InAgAsCl (P3m1): biaxial strain in the (0001) plane needed for a given density

Looking for the biaxial strain in the (0001) plane that gives InAgAsCl (P3m1) a density of 4.81 g/cm³ (within 0.01 g/cm³). Using r2SCAN in the unnamed code. We can compute at -2, -1, 0, +1 and +2 % and at no other settings.

First run at 0 %: 4.92 g/cm³. So far the value is too high. We know that stretching a crystal usually lowers its density. That points to +2 %, which gives 4.81 g/cm³. Close enough to 4.81 g/cm³. Search done after two runs.